The question here is at which biaxial strain in the (110) plane the net spin moment per atom of Fe (bcc) reaches 2.112 μB, within 0.005 μB. I answered it with PBEsol calculations in VASP 6.6.1. Keep in mind that we can run it at 0, +1, +2 and +3 %, and at no other setting.

I started at +2 %, which gave 2.149 μB. This is above the target, but a single run doesn't show which way to move. A second run at 0 % gave 2.090 μB. Going by a straight line through the last two points, the target should be reached near +0.7 %. The nearest available setting, +1 %, gave 2.114 μB. This result is close enough to 2.112 μB, so no further runs are needed. The search took three runs in total.

The table below lists every run from the steps above, in the order they were done.

| strain (%) | net moment per atom (μB) |
|---|---|
| 2 | 2.149 |
| 0 | 2.090 |
| 1 | 2.114 |